This section seeks the share of Ti replaced by Hf that brings the lattice parameter b of Ti3VO8 (C222) to 9.68 Å within 0.03 Å, using a series of PET-OMat-S calculations in UPET. The set of settings at which calculations were possible is limited to 0, 33.3, 66.7 and 100 %.

A first run is made at 66.7 %, giving 10.13 Å.

As the value is too high and the direction of change is not yet known, a further calculation is performed at 0 %. It gives 9.70 Å. This value meets the target of 9.68 Å within the tolerance, so no further runs are required.